Among 9 crystals of space group P4/mmm, we look for a volume per atom of 27.9 Å³ within 0.6 Å³. Candidates are run one after another with PBE in VASP 6.6.1. The table below lists the mean atomic mass of each candidate, which is already known.

| candidate | mean atomic mass (u) |
|---|---|
| CrF | 35.50 |
| Ba4YW | 137.01 |
| W2C5F | 55.84 |
| CaTi | 43.97 |
| Mg2ZnS3 | 35.03 |
| Al2Si2C | 24.43 |
| BaTlN | 118.57 |
| Al5Cu3 | 40.69 |
| GaGeTe | 89.98 |

Guiding the search is a trend seen earlier in crystals of space group P4/mmm, whose members with a higher mean atomic mass mostly show a larger volume per atom. For Mg2ZnS3, the first candidate, the result is 22.3 Å³. Since the result falls short, the next pick has a higher mean atomic mass: CaTi at 43.97 u, yielding 25.6 Å³. A linear estimate based on the last two results gives a mean atomic mass of about 50.20 u. Of the remaining crystals, W2C5F is closest at 55.84 u, and its result is 8.7 Å³. Against expectation, W2C5F took the value away from the target. Clearly more than mean atomic mass matters here, and the search goes on. With the result too low, we turn to BaTlN, which has a higher mean atomic mass (118.57 u). Result: 28.2 Å³. Here the search ends, since this is the crystal that was looked for.